The aim is to find the pressure at which Sn2Se3S (P3m1) has a lattice parameter a of 3.7332 Å, within 0.0040 Å. The runs were made with PBE+D3(BJ) in GPAW. Calculations can be run only at the settings 0, 1.5, 3, 4.5 and 6 GPa, so the answer has to be taken from among these values.

The search starts at 6 GPa, with a result of 3.7190 Å.

It is known that pressure usually shortens the lattice parameters. As the value obtained so far is too low, the search moves to 3 GPa, and the result there is 3.7532 Å.

A linear estimate from the last two results places the target near 4.8 GPa, so the next run is at 4.5 GPa, the closest setting. It gives 3.7356 Å.

Since this falls within the tolerance, the search is complete after three runs.